You vary the biaxial strain in the (110) plane for Al2PN (P-4m2) until its maximum zone-centre phonon frequency without LO shift comes to 503 cm⁻¹ within 1 cm⁻¹. The calculations run in SIESTA 5.4.2 with PBE. For this task, you pick your runs from 0, +0.8, +1.6 and +2.4 % and from nothing else.

Run one uses 0 % and returns 511 cm⁻¹.

The first value is too high, and the setting behind it already lies at the edge of the range. The remaining candidates all lie on one side, and +0.8 % comes next. It yields 504 cm⁻¹.

That meets the target within the tolerance. The search ends here, after two runs.